This section identifies which of 10 crystals of four elements has a volume per atom of 31.75 Å³, within 0.80 Å³. We calculated candidates one by one with PET-OMat-S in UPET.

The mean atomic mass of each candidate is known and given in the table.

```json
[
  {"candidate": "Al2GaInSb4", "structure": "Cm", "mean atomic mass (u)": 90.7},
  {"candidate": "BaCaSn2O6", "structure": "P4/mmm", "mean atomic mass (u)": 51.1},
  {"candidate": "Al7Sb2As2P3", "structure": "R3m", "mean atomic mass (u)": 48.2},
  {"candidate": "VFeNiSi", "structure": "I-4m2", "mean atomic mass (u)": 48.4},
  {"candidate": "VWSi2Ge2", "structure": "Cmmm", "mean atomic mass (u)": 72.7},
  {"candidate": "TiAlBi2O6", "structure": "Fm-3m", "mean atomic mass (u)": 58.9},
  {"candidate": "ZnHgPb6Te8", "structure": "P2/m", "mean atomic mass (u)": 158.1},
  {"candidate": "Sr3HfSn2S9", "structure": "Cmmm", "mean atomic mass (u)": 64.5},
  {"candidate": "LaFeBi2O6", "structure": "R3", "mean atomic mass (u)": 70.9},
  {"candidate": "MnFeCo3Pd3", "structure": "R-3m", "mean atomic mass (u)": 75.9}
]
```

The choice of candidates followed a trend from earlier results for crystals of four elements. In these, the mean atomic mass and the volume per atom mostly rise together. The first calculation, for Al7Sb2As2P3, gives 24.06 Å³. The value is too low. The next candidate, MnFeCo3Pd3, has a higher mean atomic mass of 75.9 u and gives 13.18 Å³. The result for MnFeCo3Pd3 moved away from the target, against the rule of thumb. The mean atomic mass is not all that counts. To raise the result, we chose ZnHgPb6Te8, whose mean atomic mass is higher (158.1 u). This gives 34.66 Å³. The value is too high. The next candidate, Al2GaInSb4, has a lower mean atomic mass of 90.7 u and gives 31.64 Å³. The result is within the tolerance, so the search ends with this crystal after four runs.